Which pressure gives PbS (rock salt) the band gap we want?

Here the task is to tune the pressure until the band gap of PbS (rock salt) is 0.58 eV, within 0.01 eV. The runs are done with r2SCAN in VASP 6.6.1. You can only run the calculation at the following settings: 0, 1, 2 and 3 GPa.

The first run, at 0 GPa, gives 0.70 eV.

Our first run sat at the end of the range of settings, and its value came out too high. Only settings on one side remain, so we try 1 GPa next, which gives 0.64 eV.

The linear estimate from the last two runs is about 2.0 GPa. Of the available settings, 2 GPa is nearest. It gives 0.58 eV.

This is within the tolerance, so the search ends here.